Search over pressure for a chosen volume per atom of TiVGe2 (Pmmm)

Question: at which pressure does the volume per atom of TiVGe2 (Pmmm) reach 15.00 Å³, within 0.03 Å³? Answered with PET-OMat-S calculations in UPET. Runs are limited to 0, 1.5, 3, 4.5 and 6 GPa.

Initial setting 0 GPa gives 15.38 Å³.

The last result is too high, and pressure lowers the volume per atom. The next run therefore uses 3 GPa and gives 15.02 Å³. That lies close enough to the target of 15.00 Å³, and the search stops here after two runs.